### Screening crystals that contain cobalt for a given mean nearest-neighbour distance

The task is to pick out, from 14 crystals that contain cobalt, a crystal whose mean nearest-neighbour distance is 2.53 Å within 0.02 Å. Candidates are run one after another with PET-OMat-S in UPET. The table gives the mean atomic mass of every candidate, already known before the search.

```
candidate             mean atomic mass (u)
Fe5Co3Pd2 (P4/mmm)                   66.89
MnCo2Ni (P4mm)                       57.87
Fe2Co3Pd3 (P4mm)                     75.97
Co2Ni3O5 (R-3m)                      37.39
CoNi2B3 (C2/m)                       34.79
Fe3Co2Ni (Cmmm)                      57.35
Fe2CoPdB2 (Pma2)                     49.78
CoGe (R-3m)                          65.78
AlCo8Mo3 (R3m)                       65.52
TaCoRhRu (Pmmm)                     110.97
Co3Cu (R-3m)                         60.09
Fe2Co2Ni2PdPt (Pmmm)                 81.06
TiCoNiSi3 (R3m)                      41.62
CoNi2Ge6 (I4/mmm)                    68.01
```

Earlier results for crystals that contain cobalt show that those with a higher mean atomic mass mostly have a larger mean nearest-neighbour distance. Used this to choose the next candidate.

First candidate: TiCoNiSi3, mean nearest-neighbour distance 2.34 Å. Too low, so next a crystal with a higher mean atomic mass: Co3Cu (mean atomic mass 60.09 u), which gives 2.47 Å. A straight line through the last two results puts the target at a mean atomic mass of about 68.61 u. Nearest of those left is CoNi2Ge6, at 68.01 u, and it gives 2.46 Å. The result for CoNi2Ge6 runs counter to the rule and away from the target, which shows the mean atomic mass is not all that matters. The search goes on. Result below target. Next candidate Fe2Co2Ni2PdPt, whose mean atomic mass of 81.06 u is higher. It gives 2.57 Å. From a linear estimate the target should lie at a mean atomic mass of about 76.31 u. The nearest candidate still untried is Fe2Co3Pd3, at 75.97 u, which gives 2.54 Å. Match found: this is the crystal that was looked for. Search closed.